At which strain along [111] under uniaxial stress does ScN (rock salt) reach a density of 4.22 g/cm³, within 0.01 g/cm³? This is determined by calculations with MACE-MPA-0 in MACE 0.3.16. Runs exist for -2, -1, 0, +1 and +2 % only. Other settings are not covered.

Run 1: 0 %, result 4.25 g/cm³. Value so far: too high. Physically, stretching a crystal usually lowers its density. The search therefore moves to +2 %, with the result 4.19 g/cm³. A straight line through the last two runs reaches the target at about +1.0 %. The nearest available setting is +1 %, which gives 4.22 g/cm³. This is within the tolerance, and the search ends.